To locate the biaxial strain in the (0001) plane giving an effective hole mass of 0.771 mₑ (within 0.006 mₑ) for WMoSe2S2 (P3m1), a series of PBE+D3(BJ) calculations was run in GPAW. The grid of settings comprised -1, -0.5, 0, +0.5 and +1 % only.

The search began at 0 %, where the value was 0.758 mₑ.

Since the value was below the target and one run gave no indication of direction, a second calculation was performed at -1 %, yielding 0.816 mₑ.

Since the results at -1 % and 0 % bracketed the target, -0.5 % was chosen next and gave 0.787 mₑ.

The settings -0.5 % and 0 % are neighbours, and the target of 0.771 mₑ lay between their results. Neither result fell within the tolerance, so the search ended without a match. The closest was 0 % at 0.758 mₑ. A linear estimate between the two put the target near -0.22 %.